For Zn2SeS (P3m1), the aim was to find the biaxial strain in the (0001) plane at which the volume per atom came to 21.11 Å³, to within 0.04 Å³. This was done by calculations with Stillinger-Weber, using LAMMPS 22 Jul 2025. Only the settings -3.6, -2.4, -1.2 and 0 % were open to calculation.

At −2.4 %, the first calculation yielded 20.82 Å³. The current result was too low. As stretching a crystal usually gives it more volume, the setting was moved to 0 %, where the value came out at 21.43 Å³. By a linear estimate through the last two points, the target lay at about −1.3 %. At −1.2 %, the nearest setting that could be used, the result was 21.11 Å³. It fell within the tolerance, so the search stopped at this point.